## Adjustment of pressure to set the mean nearest-neighbour distance of Al6Co2Pt (P4/mmm)

For Al6Co2Pt (P4/mmm), the pressure is adjusted until the calculated mean nearest-neighbour distance lies within 0.0020 Å of 2.4173 Å. All runs use SevenNet-l3i5 in SevenNet. Runs can be performed at 0, 2, 4, 6 and 8 GPa, and at no other setting.

Run 1: at 2 GPa, result 2.4503 Å.

The setting 6 GPa is chosen next, since the value so far is too high and pressure usually brings the atoms closer together. The calculation at 6 GPa gives 2.4280 Å.

A straight line through the last two runs reaches the target at about 7.9 GPa. The nearest available setting is 8 GPa, which gives 2.4183 Å.

The deviation from 2.4173 Å is within the tolerance. The search is complete after three runs.